**Screening crystals of four elements by volume per atom**

Among 12 crystals of four elements, which one reaches a volume per atom of 9.94 Å³, within 0.50 Å³? Calculations with PBEsol in VASP go through them one at a time.

Each candidate's mean atomic mass is already available. Here they are.

\begin{tabular}{lrr}
\hline
candidate & structure & mean atomic mass (u) \\
\hline
ScAl3B2N6 & Cm & 19 \\
ScMnNi2P2 & Pmn2\_1 & 47 \\
Ti2Co3PtSi2 & Pm & 65 \\
Zr3HfTiN5 & Imm2 & 57 \\
Ta3Nb4VC4 & P3m1 & 84 \\
CoNi5Ir2Si8 & Pm & 60 \\
Mn4FeCuO8 & F-43m & 33 \\
CdPb2SeS2 & P3m1 & 112 \\
Ta2Nb2Mo2C3 & C2/m & 86 \\
Mg2ZnCuO4 & P4mm & 30 \\
ScAl2GaSe6 & R3 & 64 \\
Ti2NbAl12Mo & P4/mmm & 38 \\
\hline
\end{tabular}

For crystals of four elements, earlier data suggest the mean atomic mass and the volume per atom mostly rise together: a higher mean atomic mass usually means a larger volume per atom. This steers the search. The first candidate is CoNi5Ir2Si8, with a volume per atom of 12.42 Å³. That is too high, so a crystal with a lower mean atomic mass is next: ScMnNi2P2, whose mean atomic mass is 47 u. It gives 12.42 Å³. The result is above the target. Moving to a lower mean atomic mass, we try Mn4FeCuO8 (33 u), which gives 9.69 Å³. This crystal fits the target, and the search ends here.